Finding the biaxial strain in the (0001) plane at which Si3Ge (R3m) reaches a target maximum zone-centre phonon frequency without LO shift

Calculations with r2SCAN in the unnamed code are used to determine the biaxial strain in the (0001) plane at which the maximum zone-centre phonon frequency without LO shift of Si3Ge (R3m) equals 509 cm⁻¹, within a tolerance of 2 cm⁻¹. Runs are available at -2, -1, 0, +1 and +2 % and at no other settings.

A first calculation is made at +1 %. The result is 489 cm⁻¹.

The value is below the target, and one run alone does not indicate the direction of change. A second run at +2 % gives 483 cm⁻¹.

A linear estimate from the last two runs places the target near -2.3 %. We therefore run at -2 %, the closest setting available, and obtain 520 cm⁻¹.

According to a straight line through the last two points, the target lies at roughly -0.8 %. At -1 %, the nearest available setting, the value is 510 cm⁻¹.

The result falls within the tolerance, and the search stops after four runs.